Finding the biaxial strain in the (001) plane that gives Ir2SiGe (P2_1) a target density

This workflow looks for the biaxial strain in the (001) plane that brings the density of Ir2SiGe (P2_1) to 14.202 g/cm³, with a tolerance of 0.020 g/cm³. The calculations use PBE in VASP. No run can be made at settings other than -1.5, -0.75, 0, +0.75 and +1.5 %.

A first run is made at 0 %. It gives 14.132 g/cm³. A result that is too low can be corrected with a known relation, namely that stretching a crystal usually lowers its density. Following it, the search continues at −1.5 %, which gives 14.291 g/cm³.

A straight line through the last two runs reaches the target at about −0.66 %. The nearest available setting is −0.75 %, which gives 14.216 g/cm³. The search is complete after three runs, because this value is within the tolerance.